The task is to find out at which shear strain between [001] and [110] the band gap of InAlSb2 (P-4m2) equals 1.278 eV, within 0.010 eV, using calculations with HSE06@PBE in GPAW 26.7.0. Keep in mind that the structures were first relaxed with LDA, and only then were the values calculated with another method. Only the settings 0, +1.5, +3 and +4.5 % can be used for the runs, so we have to pick from this list.

Our first run is at 0 %. It gives 1.332 eV. Here is what we know so far: the first run used the end of the range, and its value is too high. The remaining settings all lie on one side of it. Trying +3 % next, we get 1.189 eV. With a straight line through the two latest results, we expect the target near +1.1 %. The nearest setting we have is +1.5 %, and there we get 1.273 eV. Good, that lies within the tolerance of the target value. The search ends here.